Candidates from crystals of space group P4/mmm with a target volume per atom

Candidates: 9 crystals of space group P4/mmm. Target: a volume per atom of 13.03 Å³, within 0.80 Å³. Method PBE, code VASP, one candidate per run. For all candidates, the mean atomic mass is known beforehand:

| candidate | mean atomic mass (u) |
|---|---|
| NaW3 | 144 |
| InAs | 95 |
| Zr2H3 | 37 |
| MgCd3O4 | 53 |
| Ga2GeSe2 | 74 |
| Sr2SO | 56 |
| PtB5 | 42 |
| GaSb4 | 111 |
| Pb4Te3Se | 161 |

In earlier results for crystals of space group P4/mmm, the volume per atom is mostly larger when the mean atomic mass is higher. This is used to choose the next candidate.

1. First calculated: GaSb4, at 29.90 Å³.
2. The value is above the target, so PtB5 comes next. Its mean atomic mass, 42 u, is lower, and its result is 7.99 Å³.
3. A linear estimate from the last two results gives a mean atomic mass of about 58 u. The closest remaining candidate is Sr2SO (56 u), which yields 23.37 Å³.
4. The straight line through the last two results reaches the target at a mean atomic mass of about 47 u, and MgCd3O4 (53 u) is closest among those left. It gives 12.84 Å³.

This is the crystal that was looked for, after four runs.